For MnZn3 (P4/mmm), we look for the biaxial strain in the (100) plane that brings the density to 7.43 g/cm³, allowing a deviation of 0.01 g/cm³, and we do so by running PBE calculations in GPAW. Here the choice is limited: a run can be performed at 0, +0.75, +1.5 and +2.25 %, and at no other setting.

The first run, at 0 %, gives 7.57 g/cm³. So far the result is too high. Physics tells us that stretching a crystal usually lowers its density, and following that hint we move to +0.75 %, where the value comes out at 7.50 g/cm³. Fitting a straight line to the last two points, we expect the target at about +1.50 %, so the next run is at +1.5 %, the nearest available setting. It yields 7.43 g/cm³. This meets the target of 7.43 g/cm³ within the tolerance, which brings the search to an end.